**Finding the pressure at which Mg2SiO4 (spinel) reaches a target volume per atom**

The question: at which pressure does the volume per atom of Mg2SiO4 (spinel) reach 9.31 Å³, within 0.02 Å³? We answer it with rigid-ion Morse calculations in LAMMPS. Only 0, 2.5, 5 and 7.5 GPa can be used as settings.

Starting at 0 GPa gives 9.68 Å³. The current result is too high. We know that pressure lowers the volume per atom. So we move to 5 GPa. The result there is 9.43 Å³. Draw a straight line through the last two points. It hits the target near 7.4 GPa. The next run is at 7.5 GPa and gives 9.32 Å³. The tolerance is met, and no further run is needed.